### Matching a target volume per atom within a set of crystals of space group P-1

This search examines 10 crystals of space group P-1 for a volume per atom of 9.962 Å³, with a tolerance of 0.070 Å³. Each candidate is calculated individually with rigid-ion Morse, using LAMMPS 22 Jul 2025. As a basis for the selection, the table lists the previously known mean atomic mass of each candidate.

| candidate | mean atomic mass (u) |
|---|---|
| ZrSiGeSnO8 | 36.6 |
| ZrTiSiSnO8 | 34.5 |
| ZrSi2GeO8 | 29.0 |
| SiGe2SnO8 | 35.0 |
| SiGeSn2O8 | 38.8 |
| Li2TiCoO4 | 23.1 |
| Al2SiO5 | 20.3 |
| ZnGe2O5 | 36.3 |
| ZrSiGe2O8 | 32.7 |
| BaGe2O5 | 45.3 |

Among crystals of space group P-1, a higher mean atomic mass has in earlier results mostly gone with a larger volume per atom, and the selection is guided accordingly.

For ZrSiGeSnO8, the first candidate, the volume per atom comes out as 10.536 Å³. This is too high, so a crystal with a lower mean atomic mass is taken next. The choice is ZrTiSiSnO8, with a mean atomic mass of 34.5 u, and it gives 10.837 Å³. Contrary to expectation, the result for ZrTiSiSnO8 moves away from the target. Since the mean atomic mass does not account for everything, the search is continued. Since the result is too high, the search moves to a lower mean atomic mass. The candidate ZrSi2GeO8, whose mean atomic mass is 29.0 u, gives 9.648 Å³. A straight line through the last two results puts the target at a mean atomic mass of about 30.5 u. Of the remaining candidates, ZrSiGe2O8 comes closest, at 32.7 u, and gives 9.923 Å³. Accordingly, this is the crystal sought, and the search is concluded.